We seek, among 8 crystals that contain silver, a crystal whose band gap is 3.2 eV, to within 0.1 eV. Candidates are calculated one after another with HLE17 in VASP 6.6.1. The structures used here come from an earlier relaxation with HSE06. The candidates and their known mean atomic masses appear in the table.

| candidate | structure | mean atomic mass (u) |
|---|---|---|
| Al2Ag2SeS3 | C2 | 55.61 |
| ScInAg2S4 | P222_1 | 62.97 |
| SrAgBiSe3 | P2_1/m | 106.90 |
| Ba2AgSbO6 | I4/m | 60.03 |
| ScInAg2S4 | I-4 | 62.97 |
| ScAgS2 | I-42d | 54.24 |
| InAgS2 | I-42d | 71.70 |
| Ag2MoO4 | spinel | 53.67 |

Among crystals that contain silver, a higher mean atomic mass has in earlier results mostly gone together with a smaller band gap. The search draws on this tendency.

A first calculation for Ba2AgSbO6 gives a band gap of 0.8 eV.

The next candidate, Ag2MoO4, has a lower mean atomic mass of 53.67 u, since the last result was too low. It gives 3.2 eV.

The result falls within the tolerance around the target. This crystal is therefore the one looked for, found after two runs.